Using r2SCAN in GPAW, the ionisation energy is calculated for one candidate after another, in order to find which of 8 films with (001) faces that contain fluorine reaches 9.719 eV within 0.070 eV. The band gap of each candidate is known from earlier calculations and is listed below.

| candidate | crystal structure | film | band gap (eV) |
|---|---|---|---|
| RbF(001) | rock salt | 17.2 Å | 5.70 |
| NaMgF3(001) | Pnma | 8.0 Å | 6.76 |
| ZnF2(001) | rutile | 4.7 Å | 4.55 |
| MgF2(001) | rutile | 4.5 Å | 6.58 |
| NaF(001) | rock salt | 11.4 Å | 6.62 |
| NaBF4(001) | Cmcm | 13.8 Å | 8.88 |
| PbF2(001) | Pnma | 7.6 Å | 4.94 |
| CaZnF4(001) | I4_1/a | 5.5 Å | 5.81 |

The choice is guided by earlier results for films with (001) faces that contain fluorine: where the band gap is larger, the ionisation energy is mostly higher as well.

For RbF(001), the first candidate, the calculation gives 6.049 eV.

To raise the result, the search moves to a larger band gap: NaBF4(001), with 8.88 eV, gives 9.740 eV.

This crystal is therefore the one sought, and the search ends.